The aim is to find which of 15 crystals that contain fluorine has a minimum direct gap of 6.73 eV, to within 0.20 eV. The minimum direct gap is calculated for one candidate at a time with r2SCAN in VASP 6.6.1. Prior to these calculations, all structures had been relaxed using PBE.

The table below lists the known mean atomic mass of each candidate.

| candidate | mean atomic mass (u) |
|---|---|
| BaZnPF (P4/nmm) | 63.2 |
| Tl3BiF6 (Fm-3m) | 93.6 |
| CdPtF6 (R-3) | 52.7 |
| SrMgF4 (Pmn2_1) | 31.3 |
| LuAgPF (R3m) | 83.2 |
| BaZrO2F2 (R3m) | 49.8 |
| ZnF2 (rutile) | 34.5 |
| MgZnF4 (P-42_1m) | 27.6 |
| LiAg5F6 (P-3m1) | 55.0 |
| Li2TaOF5 (P3_1) | 34.0 |
| KF (rock salt) | 29.0 |
| Li2AgF3 (C2/m) | 29.8 |
| CaMgF4 (Cmc2_1) | 23.4 |
| Li4AgF5 (R-3m) | 23.1 |
| NaLiSb2F12 (R-3m) | 31.3 |

The choice is guided by earlier results for crystals that contain fluorine, in which a higher mean atomic mass usually accompanies a smaller minimum direct gap.

The first candidate is BaZrO2F2, whose minimum direct gap comes out at 4.62 eV. The value falls short of the target, so the next candidate should have a lower mean atomic mass. KF, at 29.0 u, gives 6.63 eV. The answer is KF, with 6.63 eV, found after two runs.